**On the thickness of a film with (11-20) faces needed for a given band gap in AlBN2 (P3m1)**

The question here is the thickness of a film with (11-20) faces at which AlBN2 (P3m1) attains a band gap of 2.51 eV, within 0.03 eV, and it is answered by calculations with LDA in CP2K. Prior to the calculations, r2SCAN was used to relax the crystal structures. Runs could be performed at 4.3, 5.7, 7.1 and 8.6 Å and at no other settings.

The search begins at 5.7 Å, which gives 2.45 eV. Since the value is too low and a single run gives no direction, a second one follows at 4.3 Å, yielding 1.83 eV. The last step went the wrong way, so the next run is at 7.1 Å, on the other side. It gives 2.52 eV. That result is within the tolerance, and no further runs were needed.